# Search among crystals of space group P4/mmm for a target volume per atom

It is to be determined which of 11 crystals of space group P4/mmm reaches a volume per atom of 14.6 Å³, with a tolerance of 0.6 Å³. The calculations are run one candidate at a time in Quantum ESPRESSO, with PBE.

The candidates are listed with their known mean atomic mass.

```
candidate   mean atomic mass (u)
Al2CuIrRu2                 85.31
NbCr3N4                    38.12
W2SeO9                     49.22
KZr2BiO6                   52.65
TiRh                       75.39
Ni6SiGe                    56.61
Ti4CN3                     30.69
V2CN                       31.98
Na2CaIN                    45.39
Zn4Sb2S                    76.73
AlMo                       61.47
```

Earlier results for crystals of space group P4/mmm show that those with a higher mean atomic mass mostly have a larger volume per atom. This was used to guide the choice of candidates.

First, V2CN is tried, giving 8.8 Å³.

The result is below the target. KZr2BiO6, whose mean atomic mass is higher (52.65 u), is calculated next, and 14.4 Å³ is obtained.

The target of 14.6 Å³ is met within the tolerance, so this crystal is the one that was looked for.